Selecting films that contain zirconium by minimum direct gap

Target: a minimum direct gap of 3.7 eV (within 0.1 eV) among 10 films that contain zirconium. Candidates are calculated one at a time with PBE using GPAW.

The table lists the mean nearest-neighbour distance of every candidate, taken from earlier calculations.

| candidate | crystal structure | film | mean nearest-neighbour distance (Å) |
|---|---|---|---|
| Zr3Ti2O10(100) | – | 9 Å, Ti at the surface | 1.9732 |
| ZrGeO4(001) | – | 11 Å, O at the surface | 1.8574 |
| ZrHfSeO3(010) | – | 10 Å, Se at the surface | 2.2157 |
| Zr2Ti2SeO7(100) | – | 8 Å, Se at the surface | 1.9702 |
| ZrSiO4(001) | I4_1/a | 10.6 Å | 1.7501 |
| ZrTiPb2O6(010) | Amm2 | 12.0 Å | 2.0264 |
| ZrHfSe4(010) | P2_1/m | 5.9 Å | 2.6044 |
| ZrHfO4(010) | – | 10 Å, O at the surface | 2.0650 |
| ZrTiO4(100) | I-4m2 | 5.9 Å | 1.9058 |
| ZrSiC2(11-20) | P6_3mc | 6.6 Å | 1.9256 |

Within films that contain zirconium, earlier data link a larger mean nearest-neighbour distance with a smaller minimum direct gap in most cases. This guides the choice, and the rule is not applied beyond films that contain zirconium.

A first calculation for ZrSiC2(11-20) yields 0.9 eV.

This is too low, so a crystal with a smaller mean nearest-neighbour distance is next: ZrGeO4(001), with 1.8574 Å. It gives 3.7 eV.

This crystal is the one that was looked for. No further candidates are checked.